This section describes a search among 16 crystals that contain sulfur for a volume per atom of 23.485 Å³ (tolerance 0.500 Å³). Candidates were calculated sequentially with SevenNet-l3i5 in SevenNet.

Known values of mean atomic mass for the candidates are collected in the table below.

| candidate | structure | mean atomic mass (u) |
|---|---|---|
| AlInHgSe2S2 | C2 | 80.6 |
| GaAuSO | P3m1 | 78.7 |
| KNa2SbS4 | I-42m | 41.9 |
| Na3AgS2 | Ibam | 40.2 |
| AlAgTeS | C2 | 73.6 |
| Mg6TeSO12 | R-3 | 24.9 |
| MgHgS2 | R3m | 72.3 |
| HfS2 | fluorite | 80.9 |
| LiNbSO | Imm2 | 37.0 |
| Pb4SeS3 | I4/mmm | 125.5 |
| Ba8S7O | P-3m1 | 83.7 |
| Mg2Sn2Te3S | Pmmm | 87.6 |
| CuCSN | P6_3mc | 30.4 |
| CdCS3 | R-3c | 44.1 |
| SrCaPb2S6 | I-42m | 73.4 |
| GaCd2AgS4 | Pmn2_1 | 66.3 |

Earlier results for crystals that contain sulfur show that those with a higher mean atomic mass mostly have a larger volume per atom, and this trend was used to guide the choice of candidates.

The calculation for KNa2SbS4, the first candidate, gives 26.016 Å³. Being above the target, this result points to a lower mean atomic mass. CuCSN, with 30.4 u, was therefore calculated next and gives 17.503 Å³. The last two results, connected by a straight line, point to a mean atomic mass of around 38.5 u. Of those remaining, LiNbSO lies nearest at 37.0 u and yields 16.095 Å³. The calculation for LiNbSO runs counter to the rule of thumb, indicating that factors other than the mean atomic mass also play a role. As the result falls short of the target, we turned to Na3AgS2, whose mean atomic mass is higher (40.2 u). The calculated value is 23.730 Å³. The search thus ends with this crystal, whose value agrees with the target of 23.485 Å³ within the tolerance.